# The band gap of SnO2 (rutile) and the pressure needed to reach a given value

Using G0W0@PBE in VASP, we search for the pressure at which the band gap of SnO2 (rutile) equals 2.89 eV to within 0.05 eV. The starting point for these calculations was a set of structures already relaxed with PBEsol. The only settings at which we can run the calculation are 0, 4, 8 and 12 GPa.

Our first run is made at 4 GPa and returns 2.50 eV. This is too low, and a single run does not tell us which way to move, so we make a second run at 0 GPa. It gives 2.18 eV. A straight line through the last two runs reaches the target at about 8.9 GPa. The nearest available setting is 8 GPa, which gives 2.79 eV. Going on in the same direction, to 12 GPa, because the last step did not go far enough, we obtain 3.06 eV. No available setting meets the target of 2.89 eV. It lies between the results for 8 GPa and 12 GPa, which are neighbours, but both miss the tolerance. Of these, 8 GPa comes closest with 2.79 eV, and linear interpolation places the target at about 9.5 GPa.